We searched 12 point defects in crystals that contain nitrogen for one with a defect formation energy of -2.30 eV, to within 0.40 eV. Candidates were calculated one after the other with PBEsol in GPAW. The following table lists the outward shift of the neighbours of each candidate, taken from earlier calculations.

| candidate | crystal structure | defect | mean outward shift of neighbours (Å) |
|---|---|---|---|
| Ge2SiN4 | P2_1/m | Si vacancy, cell of 27 atoms | 0.048 |
| Na2BrN | P-6m2 | Na vacancy (next to 3 Br, 3 N and 3 Na), cell of 31 atoms | -0.127 |
| HfTiMo2N2 | Pm | Mo-on-Hf antisite, cell of 24 atoms | -0.040 |
| Si5GeN8 | R-3m | Ge-on-Si antisite (4-fold site), cell of 28 atoms | 0.067 |
| Sc6ZnGeN8 | P-42m | Zn-on-Sc antisite (site 3 of 3), cell of 32 atoms | -0.035 |
| WN | WC type | N vacancy, +1% biaxial strain in the (0001) plane, cell of 35 atoms | -0.029 |
| Si2GeN4 | Cc | Ge vacancy, cell of 27 atoms | 0.001 |
| ZrSi2Ge3N8 | R-3m | Si vacancy, cell of 27 atoms | 0.225 |
| TaNb2N3 | R32 | Ta-on-Nb antisite, −1% biaxial strain in the (0001) plane, cell of 24 atoms | -0.007 |
| SiGe5N8 | Pm | Si-on-Ge antisite (site 5 of 5), cell of 28 atoms | -0.084 |
| Si3N4 | P31c | Si vacancy (site 1 of 2), cell of 27 atoms | 0.472 |
| Si3Ge3N8 | R3 | N vacancy (next to 3 Si), cell of 27 atoms | -0.007 |

The choice is guided by earlier results for point defects in crystals that contain nitrogen: those with a larger outward shift of the neighbours mostly also have a higher defect formation energy. The search begins with the Ta-on-Nb antisite in TaNb2N3. Its defect formation energy is 0.06 eV. This is too high, so the next candidate should have a smaller outward shift of the neighbours. We chose the Si-on-Ge antisite in SiGe5N8, with an outward shift of the neighbours of -0.084 Å, which gives -2.35 eV. That matches the target of -2.30 eV, so this is the crystal sought, found after two runs.